# Selecting from crystals with the cubic perovskite structure that contain fluorine by band gap

Find which of 9 crystals with the cubic perovskite structure that contain fluorine has a band gap within 0.20 eV of 3.21 eV. Each candidate is calculated in turn, using RPBE in SIESTA.

Known values of mean atomic mass for the candidates:

| candidate | mean atomic mass (u) |
|---|---|
| KNiF3 | 30.96 |
| NaCaF3 | 24.01 |
| RbCdF3 | 50.97 |
| RbNiF3 | 40.23 |
| RbHgF3 | 68.61 |
| KCdF3 | 41.70 |
| KZnF3 | 32.29 |
| TlNiF3 | 64.01 |
| KCaF3 | 27.23 |

We are guided by earlier results for crystals with the cubic perovskite structure that contain fluorine: where the mean atomic mass is higher, the band gap is mostly smaller.

1. The calculation for TlNiF3, taken first, gives 1.30 eV.
2. Too low. We therefore take RbCdF3, whose mean atomic mass is lower (50.97 u), and obtain 3.36 eV.

This is the crystal we were looking for, so the search ends here.